**Screening crystals of space group Imm2 for a wanted value of minimum optical phonon frequency**

I want to find, among 13 crystals of space group Imm2, one with a minimum optical phonon frequency of 49 cm⁻¹ within 6 cm⁻¹. Each candidate is calculated separately with PET-OMAD-S in UPET. Here is the bulk modulus of each candidate as known from earlier calculations.

```
candidate   bulk modulus (GPa)
MgCd2Se2S                51.50
Zr4HfCN4                233.51
TiNbMo2                 183.12
Si4Ge3Sn3                62.10
Ta2NbV2C5               291.49
TiSnAs2Te2               59.16
MgCd2S3                  58.12
Al3SbAs2                 60.62
MgCdHgTe3                37.49
Ti3VCN                  170.18
SiGe5Pb4                 44.69
AlGaInP3                 74.55
YScInN3                 170.52
```

Among crystals of space group Imm2, a higher bulk modulus has mostly gone with a higher minimum optical phonon frequency in earlier results, and this guides my choice.

For Zr4HfCN4, my first candidate, I obtain 112 cm⁻¹. The result is above the target. Next I try Ti3VCN, whose bulk modulus is lower (170.18 GPa), and obtain 207 cm⁻¹. Contrary to the rule of thumb, Ti3VCN brings me further from the target. I note that the bulk modulus is not all that counts and carry on. To bring the value down I need a lower bulk modulus, so I calculate MgCdHgTe3 (37.49 GPa) and find 19 cm⁻¹. Linear estimate: a bulk modulus of about 58.66 GPa. Among the remaining crystals TiSnAs2Te2 is closest, with 59.16 GPa, and I find 58 cm⁻¹. The straight line through the last two results crosses the target at a bulk modulus of about 54.16 GPa. I therefore calculate MgCd2Se2S (51.50 GPa), which gives 41 cm⁻¹. Since that falls short, I pick MgCd2S3, with the higher bulk modulus of 58.12 GPa. Its result is 51 cm⁻¹. This crystal is the answer, and I need no further candidates.